Here we search for the biaxial strain in the (0001) plane that gives MoSe2 (P6_3/mmc) a minimum direct gap of 1.646 eV, within 0.020 eV. Each run is a calculation with r2SCAN+D3(BJ) in the unnamed plane-wave code. We can only run the calculations at the following settings: -1.5, -0.75, 0, +0.75 and +1.5 %. Values in between are not available.

The first run, at 0 %, gives 1.497 eV. That is too low, and one run alone does not tell us which way to go, so we make a second run at +1.5 %. It gives 1.352 eV.

With a straight line through the two latest results, we expect the target near -1.54 %. The nearest setting we have is -1.5 %, and there we get 1.656 eV. Good, that lies within the tolerance of the target value. The search ends here.